The question is at which pressure the shortest interatomic distance of NbAs (I4_1md) reaches 2.600 Å, within 0.001 Å. This can be answered with calculations using r2SCAN in the unnamed plane-wave code. The set of settings is fixed at -1, 0, 0.3, 0.7, 0.9, 1.5, 1.8, 3, 4.2, 5, 9, 18 and 30 GPa, and runs outside that set are not possible.

Starting at 3 GPa, the calculation gives 2.609 Å. So far the result is too high, and because pressure usually brings the atoms closer together, the search moves to 18 GPa. That run gives 2.549 Å. The linear estimate from the last two runs is about 5.25 GPa. The nearest setting I can use is 5 GPa, and it gives 2.600 Å. This result is close enough to 2.600 Å, and the search ends after three runs.